We wanted to find the strain along a shortest lattice vector under uniaxial stress at which MoTeS (single layer) had a minimum direct gap of 1.452 eV, give or take 0.008 eV. For that we ran LDA (VWN) in FLEUR MaX-R8.1. The structures we used had already been relaxed with PBE, a different method from the one used here. Only the settings -2, -1, 0, +1 and +2 % are admissible for the calculations.

We started at +1 % and got 1.361 eV. That was too low, and from one run we could not tell which way to move, so we ran a second one at 0 %. It gave 1.397 eV. The direction was right but the step was too short. The next run, further on at -1 %, gave 1.436 eV. The direction was right, but we had not gone far enough. We continued to -2 %, which came out at 1.476 eV. In the end no setting worked. The target of 1.452 eV lay between the results for -2 % and -1 %, which were neighbours, but neither result fell within the tolerance. The closer one was -1 %, with 1.436 eV. A straight line between the two results reached the target at about -1.4 %.